For InCuSe2 (Pmn2_1), I look for the biaxial strain in the (010) plane that brings the strain normal to the plane to 2.009 %, with a tolerance of 0.200 %. Each run is a SevenNet-l3i5 calculation in SevenNet. The settings at which I am able to carry out runs are -2, -1, +1 and +2 %.

My first run is at +1 %. The result is -0.931 %.

My result is too low at this point. Since a crystal that is stretched in a plane usually gets thinner across it, the next setting should be -2 %. It gives 2.099 %. That meets the tolerance, and the search is complete.